At which biaxial strain in the (100) plane does the density of ZrSnSe2S2 (Cm) reach 5.124 g/cm³, within 0.010 g/cm³? Answered by PBE+D3(BJ) calculations in GPAW 26.7.0. Only -2.4, -1.2, 0, +1.2 and +2.4 % are available as settings.

First run at 0 %: 5.034 g/cm³. The value is too low. Since stretching a crystal usually lowers its density, the next setting is −2.4 %, which gives 5.165 g/cm³. A straight line through the last two results points to about −1.6 %. −1.2 % is the nearest setting and gives 5.093 g/cm³. No match. The target of 5.124 g/cm³ sits between the results for the adjacent settings −2.4 % and −1.2 %, both outside tolerance. −1.2 % is closest with 5.093 g/cm³. A straight line between the two results meets the target at roughly −1.7 %.